## On the choice of pressure for a given mean nearest-neighbour distance of Zn6Te2Se3S (P3m1)

The aim is to find the pressure at which the mean nearest-neighbour distance of Zn6Te2Se3S (P3m1) reaches 2.4604 Å, within 0.0030 Å. This is determined by a series of PW91 calculations in VASP. Within this study, a crystal can be evaluated at 0, 1.5, 3 and 4.5 GPa only.

The first run, at 0 GPa, gives 2.4827 Å. So far the value is too high. It is known that pressure usually brings the atoms closer together. The search therefore moves to 1.5 GPa, and the result is 2.4621 Å. With this result inside the tolerance, the search is complete after two runs.